The task is to tune the thickness of a film with (10-11) faces for Rb2O (R-3m) until its band gap is 0.36 eV, give or take 0.01 eV. Each run is a PBEsol calculation in CP2K. The structures used here come from an earlier relaxation with PBE. The setting is limited to a fixed set. It can take 7.3, 10.9, 14.6 and 18.2 Å, and nothing in between.

First run: 7.3 Å. Result: 0.44 eV. The first run used the setting at one end of the range, and its value came out too high. Only settings on one side remain, so 10.9 Å is next. It gives 0.36 eV. The result lies within the tolerance, so the search is over.